For HfNb2Pb3O9 (Cmmm), we want the biaxial strain in the (100) plane that gives a volume per atom of 13.57 Å³ within 0.02 Å³. Calculations with WC in SIESTA settle this. The set of possible settings is limited to -1, 0, +1 and +2 %.

We start at 0 % and obtain 13.47 Å³. Because stretching a crystal usually gives it more volume, a value that is too low calls for +2 % next. This run gives 13.69 Å³. A linear estimate from the last two runs puts the target near +0.9 %. We run at +1 %, the closest setting available, and get 13.57 Å³. The run at +1 % gives 13.57 Å³, which meets the target of 13.57 Å³. This took three runs.